# Selecting a crystal from crystals with the zinc-blende structure by its Debye temperature

This search looks among 8 crystals with the zinc-blende structure for one whose Debye temperature is 479.5 K within 30.0 K, calculating candidates one by one with optB88-vdW in CP2K. The table below gives the known mean atomic mass of each candidate.

| candidate | mean atomic mass (u) |
|---|---|
| GaN | 41.87 |
| AlAs | 50.95 |
| AlN | 20.49 |
| AlSb | 74.37 |
| BP | 20.89 |
| TaC | 96.48 |
| PdTe | 117.01 |
| AlP | 28.98 |

For crystals with the zinc-blende structure, earlier results indicate that the Debye temperature is mostly lower where the mean atomic mass is higher, and the search made use of this.

For the first candidate, AlSb, the calculation gives 288.7 K. Since the result lies below the target, we turn to a crystal with a lower mean atomic mass, namely GaN (41.87 u), which yields 600.4 K. A straight line through the last two results puts the target at a mean atomic mass of about 54.48 u. Of the remaining candidates, AlAs comes closest (50.95 u), and it gives 392.6 K. After three runs, no untried candidate remains with a mean atomic mass between 41.87 u and 50.95 u, which is the interval where the results and the guiding rule place the wanted crystal. Of the crystals computed, AlAs came closest, with 392.6 K.